Calculations with PET-OMAD-S, performed in UPET 0.3.1, are used to locate the share of S replaced by Se at which PbSnS2 (Pmm2) has a lattice parameter a of 4.0993 Å, within 0.0080 Å. Within this study, a crystal can be computed at 0, 25, 50, 75 and 100 % only.

At 75 %, the starting point, the calculation returns 4.2270 Å. Too high, then, though one run cannot tell which way to adjust. A second run at 50 % produces 4.1719 Å. Drawing a straight line through the last two points places the target near 17 %. The run is made at 25 %, the nearest possible setting, and returns 4.1343 Å. On a linear estimate from the last two runs, the target lies near 2 %. The nearest setting on offer is 0 %, with a result of 4.0994 Å. This meets the target within the tolerance, and four runs were needed in all.